# Locating the pressure at which Cu2ZnSnSe4 (I-42m) attains a target change in volume per atom

We determine the pressure at which the change in volume per atom of Cu2ZnSnSe4 (I-42m) reaches -5.92 % to within 0.40 %, using MACE-MPA-0 calculations in MACE 0.3.16. No settings other than 2, 4, 6 and 8 GPa were included in the calculations.

The search begins at 8 GPa, where the value is -10.28 %.

Because the first run, performed at the limiting setting, fell short of the target, the search is confined to one side, and 6 GPa is evaluated next, yielding -8.28 %.

A linear estimate based on the last two runs places the target near 3.6 GPa. The closest setting available is 4 GPa, which yields -5.98 %.

Agreement with -5.92 % is thus achieved within the tolerance, concluding the search after three runs.